Search for a given Young's modulus among crystals that contain oxygen

For 11 crystals that contain oxygen, the Young's modulus is calculated successively with PBEsol in VASP 6.6.1 until one is found with a value of 84.9 GPa, within 8.0 GPa.

Previous calculations have established the formation energy of each candidate, and these values are summarized in the table.

| candidate | structure | formation energy (eV/atom) |
|---|---|---|
| Zn2SnO4 | spinel | -1.50 |
| Mg4ZrSnO8 | P2/m | -2.69 |
| BaTaNO2 | P4/mmm | -2.42 |
| Si2P2O | Cmc2_1 | -0.81 |
| HfSnO4 | P-42_1m | -2.67 |
| NaLiGeTeO6 | R3 | -1.67 |
| LuCuO3 | cubic perovskite | -1.80 |
| Ge2SnO6 | C2 | -1.60 |
| TaPbNO2 | P4/mmm | -1.63 |
| LuAl3O6 | R3 | -3.25 |
| ZnO | zinc blende | -1.48 |

Among crystals that contain oxygen, previous calculations indicate that a higher formation energy generally accompanies a lower Young's modulus. The search is directed accordingly. The first candidate is Zn2SnO4, and its Young's modulus comes out at 132.2 GPa. Since the value exceeds the target, the search turns to a crystal with a higher formation energy, namely ZnO (-1.48 eV/atom). The result is 106.9 GPa. This result is too high, so a crystal with a higher formation energy is taken next: Si2P2O, whose formation energy is -0.81 eV/atom. It gives 81.9 GPa. This crystal is therefore the one sought, and the search concludes.